**Tuning the minimum direct gap of GeSnO2 (P4/nmm) through the biaxial strain in the (001) plane**

The aim is to find the biaxial strain in the (001) plane at which the minimum direct gap of GeSnO2 (P4/nmm) reaches 1.94 eV within 0.01 eV. Each run uses LDA in Quantum ESPRESSO. The crystal structures had been relaxed beforehand with a different method, rev-vdW-DF2. Only the settings -1.5, -0.75, 0, +0.75 and +1.5 % are available for calculation.

At 0 %, the first run yields 1.90 eV.

Too low a value results. A second run at −0.75 % is made to find the direction and gives 1.94 eV.

This is within the tolerance. The search is complete.